Search over share of Hf replaced by Zr for the target density of HfO2 (P4_2/nmc)

For HfO2 (P4_2/nmc), the share of Hf replaced by Zr is varied until the density equals 6.543 g/cm³ within 0.200 g/cm³. Each run is an LAK calculation in VASP 6.6.1. The set of permitted settings is 0, 25, 50, 75 and 100 %. Runs outside this set are not possible.

Run 1 at 100 %: 5.847 g/cm³.

First run at an extreme setting: value too low. Remaining settings are all on one side. Next run: 75 %, result 6.942 g/cm³.

The results for the adjacent settings 75 % and 100 % enclose 6.543 g/cm³, yet each lies outside the tolerance. The closest result belongs to 75 % and amounts to 6.942 g/cm³. Joining the two results by a straight line gives an estimate of about 84 % for the target.